Among 10 crystals of space group R3m, a crystal with an elastic constant C33 of 96 GPa, within 5 GPa, was sought. The elastic constant C33 was calculated for one candidate at a time with SevenNet-l3i5+D3(BJ) in SevenNet.

The volume per atom of each candidate, taken from earlier calculations, is listed below.

| candidate | volume per atom (Å³) |
|---|---|
| Cs2GeI3Cl3 | 36.43 |
| ScZnTlO4 | 13.45 |
| Cs2SI3Br3 | 38.45 |
| Mg2PBr | 25.98 |
| Al3In2P5 | 22.10 |
| Al5As3P2 | 21.61 |
| RbLiIBr | 32.26 |
| RbLiBrCl | 26.45 |
| KNbS3 | 23.05 |
| LiCd5O3F5 | 15.32 |

Earlier results for crystals of space group R3m show that those with a larger volume per atom mostly have a lower elastic constant C33. This trend guided the choice of candidates.

First, ScZnTlO4 was calculated. The result is 191 GPa.

To lower the result, a candidate with a larger volume per atom was selected: RbLiBrCl, with 26.45 Å³. It gives 49 GPa.

Linear estimate: a volume per atom of about 22.15 Å³. Nearest remaining candidate: Al3In2P5, with 22.10 Å³. Result: 148 GPa.

A straight line through the last two results puts the target at a volume per atom of about 24.38 Å³. Of the remaining candidates, KNbS3 (23.05 Å³) comes nearest and gives 91 GPa.

This crystal meets the criterion, and the search stops here.